We want to find, among 8 crystals that contain gallium, one with an elastic constant C11 of 228 GPa (within 6 GPa). Each candidate is calculated in turn using PBEsol in the unnamed code. Earlier calculations give the mean nearest-neighbour distance for every candidate, listed below.

| candidate | structure | mean nearest-neighbour distance (Å) |
|---|---|---|
| AlGa2In3As6 | P3m1 | 2.51 |
| GaInP2 | P-4m2 | 2.44 |
| AlGa2Sb3 | I-4m2 | 2.65 |
| HfZnGa2N4 | I-42m | 1.98 |
| Al4GaN5 | I-4 | 1.90 |
| GaSb | zinc blende | 2.65 |
| GaAgSn | R3m | 2.78 |
| AlGa4As2P3 | R3m | 2.38 |

For crystals that contain gallium, earlier results show that those with a larger mean nearest-neighbour distance mostly have a lower elastic constant C11. That helps decide which candidate to try next.

First up is AlGa2Sb3, and its elastic constant C11 is 99 GPa. That falls short, so the next candidate is AlGa4As2P3, with a smaller mean nearest-neighbour distance of 2.38 Å. Its result is 151 GPa. A straight line through the last two results puts the target at a mean nearest-neighbour distance of about 1.98 Å. Of the remaining candidates, HfZnGa2N4 is closest, at 1.98 Å, and it gives 218 GPa. From a straight line through the two most recent results, the target should sit at a mean nearest-neighbour distance of about 1.92 Å. The best match left is Al4GaN5 at 1.90 Å, giving 322 GPa. So the search stops here without a hit. From what we have computed and the rule we followed, the mean nearest-neighbour distance of the wanted crystal should lie between 1.90 Å and 1.98 Å. None of the remaining untried candidates lies there, and the nearest value we found was 218 GPa, for HfZnGa2N4.